**Screening crystals of space group P31m by Debye temperature**

I am looking for a crystal among 11 crystals of space group P31m whose Debye temperature is 274.23 K, within 10.00 K. Each candidate is calculated in turn with MACE-MPA-0 in MACE. The following table shows the mean nearest-neighbour distance of the candidates, as obtained in earlier calculations.

```
candidate	mean nearest-neighbour distance (Å)
Al3Ga2InP6	2.399
GePb6C5	2.345
Al3B3Sb2PN3	1.815
CaZn5O6	2.016
Al3Ga2InAs6	2.498
Ga6PN5	2.006
SiGe8Sn3	2.521
ScGa3In2N6	2.007
Al3Ga2InN6	1.935
Ta5SiC6	2.033
Sc2AlGa3N6	1.957
```

The choice is guided by earlier results for crystals of space group P31m. In these, crystals with a larger mean nearest-neighbour distance mostly have a lower Debye temperature.

Starting with Al3Ga2InP6, the Debye temperature is 422.01 K.

Too high, so I pick SiGe8Sn3, whose mean nearest-neighbour distance is larger at 2.521 Å. Its result is 276.26 K.

The search is complete after two runs, since this crystal is the one that was looked for.